## Adjusting the pressure to reach a set mean nearest-neighbour distance in MnFeNi3Pd3 (Pmmm)

At which pressure does the mean nearest-neighbour distance of MnFeNi3Pd3 (Pmmm) come to 2.556 Å, within 0.001 Å? This was determined from CHGNet 0.3.0 calculations performed in the chgnet package. Runs are available at 0, 1.5, 3 and 4.5 GPa and at no other settings.

At 0 GPa, the initial run gave a value of 2.572 Å. The current result was too high, and given that pressure usually brings the atoms closer together, the appropriate next setting was 1.5 GPa. This run returned 2.566 Å. From a linear estimate through the last two runs, the target should be reached at roughly 4.0 GPa. At 4.5 GPa, the closest accessible setting, the value was 2.548 Å. A straight line through the last two points reaches the target at about 3.2 GPa. The nearest available setting is 3 GPa, which gave 2.556 Å. The result is within the tolerance, and no further runs were needed. In total the search took four runs.